## Finding the pressure at which TaCr2 (P6_3/mmc) reaches a target density

The target for TaCr2 (P6_3/mmc) is a density of 11.358 g/cm³, within 0.040 g/cm³. The setting to find is the pressure, and SevenNet-l3i5 calculations in SevenNet are used for it. Only a fixed set of settings can be run here: 0, 5, 10, 15 and 20 GPa.

We start at 20 GPa and get 12.135 g/cm³. We are too high at the moment. Since pressure raises the density, 10 GPa is the sensible next step. It comes out at 11.765 g/cm³.

The linear estimate from the last two runs is about −1.0 GPa. The closest available setting is 0 GPa, and it gives 11.333 g/cm³. That is within the tolerance, so the search stops here.